The runs below search for the biaxial strain in the (001) plane that gives AlGaInN3 (Cm) a band gap of 1.181 eV, allowing 0.008 eV either way. They were done with PBEsol in VASP 6.6.1. The settings covered by the runs are -1.5, 0, +1.5 and +3 %. No other settings can be checked with this data.

At 0 %, the first calculation gives 1.163 eV. Too low so far. A second point is needed to find the direction, and the run at +3 % gives 1.032 eV. That moved away from the target. The search therefore turns to -1.5 %, on the other side, which gives 1.184 eV. The result is within the tolerance, so the search stops here.